## Screening crystals of space group P4/nmm that contain indium by minimum optical phonon frequency

We search 10 crystals of space group P4/nmm that contain indium for a minimum optical phonon frequency of 59 cm⁻¹ within 2 cm⁻¹, calculating each candidate separately with PET-OMat-S in UPET 0.3.1. The following table lists the bulk modulus for each candidate, taken from earlier calculations.

```
candidate   bulk modulus (GPa)
NaScInHg                    45
InAgSe2                     55
ZrInCuBi                    87
ScInN2                     177
InBi                        39
InFe2Co4Ge                 169
ThInTe                      64
Cr4GaIn                    117
NaEuInHg                    25
MnInGe                      58
```

Earlier results for crystals of space group P4/nmm that contain indium show that those with a higher bulk modulus mostly have a higher minimum optical phonon frequency. This guides the choice among the candidates.

ZrInCuBi comes first and gives a minimum optical phonon frequency of 36 cm⁻¹. Since the value is too low, we move to a higher bulk modulus and calculate Cr4GaIn (117 GPa), which yields 58 cm⁻¹. Cr4GaIn meets the target with 58 cm⁻¹, after two runs.